**Which of the crystals that contain thallium has the wanted minimum direct gap**

Using MS2 in GPAW 26.7.0, we calculate the minimum direct gap of 12 crystals that contain thallium one at a time until one reaches 0.5 eV, within 0.1 eV. The crystal structures had been relaxed beforehand with a different method, r2SCAN.

What we know beforehand is the mean atomic mass of every candidate, listed here:

| candidate | structure | mean atomic mass (u) |
|---|---|---|
| Tl2SnBiAsS6 | P3 | 91.2 |
| InTlTe2 | I4/mcm | 143.6 |
| CsScTl2F6 | I4/m | 70.1 |
| TlSe | I4/mcm | 141.7 |
| InTlSe2 | I4/mcm | 119.3 |
| TlBiS2 | R-3m | 119.4 |
| TlGeI3 | R3m | 131.5 |
| InTlS2 | I4/mcm | 95.8 |
| InTlB2O6 | R-3 | 43.7 |
| Tl2SnF6 | Fm-3m | 71.3 |
| AlTlAsP | R3m | 84.3 |
| Tl2GeSnCl6 | Pm | 81.3 |

For crystals that contain thallium, earlier results indicate that the mean atomic mass and the minimum direct gap mostly move in opposite directions, with a higher mean atomic mass going with a smaller minimum direct gap. We let this guide the search.

For the first candidate, InTlB2O6, the calculation gives 2.5 eV. The value is too high. A higher mean atomic mass should help, so we take AlTlAsP, whose mean atomic mass is 84.3 u, and obtain 0.5 eV. The search is thus finished after two runs, since this crystal is the one we set out to find.